Target: volume per atom of 19.1 Å³ for MoSeS (P-6m2), within 0.1 Å³. Setting to vary: biaxial strain in the (0001) plane. Calculations with PBE+D3(BJ) in VASP 6.6.1. We can compute at 0, +1, +2 and +3 % and at no other settings.

Initial setting +3 %. Got 19.4 Å³.

+1 % is next, because stretching a crystal usually gives it more volume and the value so far is too high. It gives 18.7 Å³.

By a straight line through the last two points, the target lies at about +2.1 %. The run at +2 %, the closest setting available, gives 19.1 Å³.

This meets the target of 19.1 Å³. Done after three runs.